The aim is to find the strain along [001] under uniaxial stress that gives TiTaC2 (P2/m) a mean nearest-neighbour distance of 2.1724 Å, to within 0.0006 Å. We run calculations with r2SCAN in VASP to find it. Only the following settings are possible for the runs: -1.5, -0.75, 0, +0.75 and +1.5 %.

The first run is at 0 %. It gives 2.1768 Å. It is known that stretching a crystal usually moves its atoms apart. The current value is too high, so the next setting was -0.75 %. This run gave 2.1737 Å. We moved in the right direction but did not reach the target. So we continue to -1.5 %. The result is 2.1706 Å. -1.5 % and -0.75 % are neighbouring settings. Their results enclose the target of 2.1724 Å. Still, both miss the tolerance. The nearer result is for -0.75 %, at 2.1737 Å. A straight line between them meets the target at about -1.06 %.